The question: which of 11 crystals that contain molybdenum has a density of states near the Fermi level of 0.59 states/eV per atom, within 0.02 states/eV per atom? We calculate the density of states near the Fermi level with PBEsol in VASP 6.6.1, one candidate at a time.

The mean atomic mass is already known for every candidate, as listed below.

```
candidate          mean atomic mass (u)
TiMoSi2Ge2 (F222)                 57.54
HfNiMo (Imma)                    111.04
ZrCrMoN3 (Imm2)                   46.87
NbCrMo2C2 (P3m1)                  60.14
TiAlMoC (P-3m1)                   45.70
WMo (Pmmm)                       139.90
AlMoN2 (P-3m1)                    37.74
Ti2NiMo (P4/mmm)                  62.59
NbMo2CN2 (P3m1)                   54.14
AlFeMo (I4mm)                     59.59
PdMoSi2 (P4/mmm)                  64.64
```

Earlier results give a guide for crystals that contain molybdenum: when the mean atomic mass is higher, the density of states near the Fermi level is mostly higher as well. The first candidate, Ti2NiMo, comes out at 0.91 states/eV per atom. The value is too high. Going to a lower mean atomic mass, the next candidate is AlMoN2 at 37.74 u, giving 0.28 states/eV per atom. The last two results, joined by a straight line, suggest a mean atomic mass of about 49.97 u. Nearest among the rest is ZrCrMoN3 with 46.87 u, and it comes out at 0.60 states/eV per atom. This is the crystal we were looking for, found after three runs.